## Finding the pressure at which HfTi2Pb3O9 (Cmmm) reaches a target lattice parameter a

At which pressure does the lattice parameter a of HfTi2Pb3O9 (Cmmm) reach 5.581 Å, within 0.004 Å? Runs with r2SCAN in VASP 6.6.1 answer this. The choice is limited to 0, 2, 4, 6 and 8 GPa, since calculations are possible at these settings and at no others.

A first run at 4 GPa yields 5.615 Å. It is known that pressure usually shortens the lattice parameters. Because the current value is too high, the next run used 8 GPa and obtained 5.579 Å. This is within the tolerance. The search is complete after two runs.